# ZrHfO4 (Cmmm): choosing the share of O replaced by S to reach a given mean nearest-neighbour distance

I searched for the share of O replaced by S at which the calculated mean nearest-neighbour distance of ZrHfO4 (Cmmm) equals 2.28 Å within 0.01 Å. All runs used SevenNet-0 in SevenNet 0.13.0. Only a fixed set of settings could be run, namely 0, 25, 50, 75 and 100 %.

The first run, at 25 %, gave 2.16 Å.

Too low a value and no indication of direction led to a second run, at 75 %, which yielded 2.32 Å.

Since the target falls between the values at 25 % and 75 %, the next run was at 50 %, between the two. The result was 2.26 Å.

This search found no suitable setting. For the neighbouring settings 50 % and 75 %, the results lie on either side of 2.28 Å, each outside the tolerance. I take 50 %, at 2.26 Å, as the closest, and linear interpolation suggests about 58 %.